### Screening crystals that contain indium by minimum direct gap

Which of the 9 crystals that contain indium reaches a minimum direct gap of 1.369 eV, within 0.070 eV, follows from calculations with PBE in Quantum ESPRESSO, run for one candidate at a time.

Earlier calculations give the formation energy of each candidate, as the following table lists.

| candidate | structure | formation energy (eV/atom) |
|---|---|---|
| YScIn2N4 | Fmmm | -0.712 |
| InAu7O4 | C2/m | -0.011 |
| LiInTe2 | P-4m2 | -0.626 |
| TaInO4 | Cmmm | -2.308 |
| ScInBi2O6 | R3 | -1.811 |
| Al2InP3 | Cmc2_1 | -0.501 |
| ScInN2 | Pna2_1 | -0.785 |
| YInN2 | P3m1 | -0.706 |
| Al3In2Sb4As | Imm2 | -0.174 |

The search relies on a trend from earlier results for crystals that contain indium: where the formation energy is higher, the minimum direct gap is mostly smaller.

The search starts with Al3In2Sb4As, whose minimum direct gap comes out at 0.299 eV. That is too low, so the next candidate has a lower formation energy: YScIn2N4, with a formation energy of -0.712 eV/atom. It gives 1.322 eV. This crystal meets the target of 1.369 eV, so no further candidate follows.